### A crystal with a chosen Young's modulus among crystals of space group R32

To identify which of 11 crystals of space group R32 has a Young's modulus of 73 GPa within 9 GPa, we calculate the candidates one at a time with PET-MAD-S 1.6 in UPET 0.3.1. The table below lists the volume per atom of each candidate from earlier calculations.

| candidate | volume per atom (Å³) |
|---|---|
| Zr3Te2S | 22.230 |
| Ba3SrSi8 | 24.814 |
| Zr2CdHgS6 | 22.557 |
| AlInSe3 | 23.103 |
| Lu2Mg | 26.518 |
| Hf3W3Sb2 | 18.550 |
| TaMo2N3 | 10.340 |
| Zr3W3Sb2 | 18.907 |
| W3P2N | 13.026 |
| AlInS3 | 19.684 |
| Ti3W3Sb2 | 16.729 |

For crystals of space group R32, earlier results link a larger volume per atom to a lower Young's modulus in most cases, which directs the search.

The search begins with W3P2N, which yields 326 GPa.

The value exceeds the target, and we choose Lu2Mg, whose volume per atom is larger at 26.518 Å³. It gives 33 GPa.

The straight line through the last two results meets the target at a volume per atom of about 24.676 Å³, so Ba3SrSi8, with 24.814 Å³, comes next. It gives 79 GPa.

This crystal meets the requirement, and no further candidates need checking.